**Finding the strain along [001] under uniaxial stress that gives HfNi2Si2 (I4/mmm) a chosen volume per atom**

For HfNi2Si2 (I4/mmm), I searched for the strain along [001] under uniaxial stress that gives a volume per atom of 13.202 Å³ within 0.005 Å³, using calculations with PBEsol in VASP 6.6.1. My calculations are limited to the settings -2, -1, 0, +1 and +2 %.

For a starting point I chose 0 %. This gave 13.226 Å³. Because stretching a crystal usually gives it more volume, and my value was too high, I tried -1 % next and obtained 13.202 Å³. Because this result is within the tolerance of the target, I did not need any further runs.